Finding the thickness of a film with (100) faces at which Al4GaN5 (C2/m) reaches a target mean nearest-neighbour distance

Target: a mean nearest-neighbour distance of 1.91 Å for Al4GaN5 (C2/m), with a tolerance of 0.01 Å. We vary the thickness of a film with (100) faces and calculate each case with PBE in VASP 6.6.1. Any run has to use one of 4.2, 8.4, 12.6 and 16.8 Å. Settings in between are not available.

Starting from 4.2 Å, we obtain 1.82 Å. The first run used a setting at the end of the range. Its result was too low. Only settings on one side remain. The next run uses 12.6 Å. It gives 1.94 Å. The runs at 4.2 Å and 12.6 Å enclose the target. A run at 8.4 Å, between them, gives 1.91 Å. That lands within the tolerance around the target 1.91 Å, and we stop.